**Determination of the pressure at which NaH (rock salt) attains a specified density**

Which pressure gives NaH (rock salt) a density of 1.736 g/cm³, to a tolerance of 0.020 g/cm³? Runs with PBEsol in CP2K settle the question. The settings open to calculation are restricted to 0, 3, 6 and 12 GPa.

A first run at 0 GPa gives 1.480 g/cm³. Given that pressure raises the density, a value that is too low points towards 3 GPa. The run at that setting gives 1.619 g/cm³. Drawing a straight line through the two latest results gives roughly 5.5 GPa. The run is made at 6 GPa, the nearest available, and returns 1.737 g/cm³. This falls within the tolerance of the target, so the search ends.